At which biaxial strain in the (001) plane does the minimum direct gap of GeSnSeS (P2_1/m) reach 0.959 eV, within 0.030 eV? We answer this with SCAN calculations in VASP 6.6.1. The structures used here come from a prior relaxation with r2SCAN+rVV10. Runs can be carried out at -2, -1, 0, +1 and +2 % but not in between or beyond these settings.

Our first run is at +2 % and gives 1.359 eV.

Next came +1 %, which gave 1.288 eV. It was chosen because the first run, made at the outermost setting, had produced a value that was too high, leaving only the settings on one side.

Going the right way, but not yet far enough, we take the next run at 0 % and obtain 1.135 eV.

From a linear estimate based on the last two runs, the target lies at about -1.2 %. Running at -1 %, the nearest available setting, yields 0.965 eV.

The result falls within the tolerance, which completes the search in four runs.